At which biaxial strain in the (0001) plane does the density of RbAuC2N2 (R-3) come to 3.37 g/cm³, within 0.01 g/cm³? I tried to answer this with PET-OMat-S calculations in UPET. Only the following settings could be computed: -1.6, -0.8, 0, +0.8 and +1.6 %.

I began with -1.6 %, which gives 3.43 g/cm³. So far the value was too high. It is well established that stretching a crystal usually lowers its density, so the next setting to try was 0 %, and it gave 3.36 g/cm³. This falls within the tolerance, and I stopped there. An interpolation between the runs suggests that exactly 3.37 g/cm³ is reached near -0.229 %.